I search 11 crystals of four elements for a maximum zone-centre phonon frequency without LO shift of 614.86 cm⁻¹, within 10.00 cm⁻¹, calculating each candidate in turn with r2SCAN in VASP.

The bulk modulus of each candidate is known from earlier calculations and is listed below.

```
candidate          bulk modulus (GPa)
Al4SbAs2P (P3m1)                   72
TiPbBi2O6 (R3)                     84
InBSbN (P3m1)                      97
MgBeCd2Te4 (P3m1)                  42
AlInAsP (P3m1)                     72
MgCd3Se2S2 (R3m)                   55
CdHg2Te2S (P3m1)                   44
Al2GaSbP2 (P3m1)                   73
Al3SbAsP (Cm)                      72
MgHg2Te2S (P3m1)                   43
CdHg2Te2Se (P3m1)                  43
```

The choice follows what earlier results show for crystals of four elements, namely that the maximum zone-centre phonon frequency without LO shift tends to rise with the bulk modulus. The first candidate is MgCd3Se2S2, with a maximum zone-centre phonon frequency without LO shift of 321.23 cm⁻¹. The result is below the target. Next is TiPbBi2O6, with a higher bulk modulus of 84 GPa, which gives 616.34 cm⁻¹. This is the crystal I was looking for, so the search ends here.